Which biaxial strain in the (0001) plane brings the mean nearest-neighbour distance of ScIn3B3 (R3m) to 2.0719 Å, within 0.0020 Å? Calculations with PET-OMat-S, carried out in UPET 0.3.1, settle this. The settings open to calculation are 0, +1.5, +3 and +4.5 %.

The first run, at 0 %, gives 2.0415 Å.
At this stage the value is too low. Because stretching a crystal usually moves its atoms apart, the search moves to +3 %. The result is 2.0712 Å.
This value is close enough to the target of 2.0719 Å. No further run is needed.